This search goes through 8 crystals that contain zinc to find one with a density of states near the Fermi level of 0.143 states/eV per atom within 0.020 states/eV per atom. The calculations use PBE+rVV10L in VASP, one crystal at a time.

Previous calculations have established the volume per atom of each candidate. These values are collected here.

| candidate | volume per atom (Å³) |
|---|---|
| ZrZnP (P-62m) | 16.1 |
| Zn3P2 (Pn-3m) | 18.4 |
| MnZnNi2 (Pmmm) | 12.0 |
| Zn2BiBr (R3m) | 31.4 |
| LaZn3Si2 (P6/mmm) | 18.3 |
| ZnNi (CsCl type) | 12.0 |
| ZnPt3 (Cu3Au type) | 15.0 |
| SrZn2Sb2 (P-3m1) | 27.4 |

For crystals that contain zinc, previous results indicate that the density of states near the Fermi level is mostly lower where the volume per atom is larger. This trend is used to choose candidates. Starting with SrZn2Sb2, we obtain a density of states near the Fermi level of 0.043 states/eV per atom. This is too low, so a crystal with a smaller volume per atom is next: Zn3P2, whose volume per atom is 18.4 Å³. It gives 0.129 states/eV per atom. This crystal is the one sought, and the search ends with two runs in total.